The aim of this search is to find the pressure at which the density of Rh (fcc) reaches 12.60 g/cm³, within 0.02 g/cm³. Each run is a PET-OMat-S calculation in UPET. Runs are available only at the following settings: 0, 3, 6 and 9 GPa.

The first run, at 6 GPa, gives 12.46 g/cm³. Because pressure raises the density, and the value so far is too low, the workflow moves to 9 GPa. This run gives 12.59 g/cm³. That is close enough to the target of 12.60 g/cm³, and the search stops after two runs.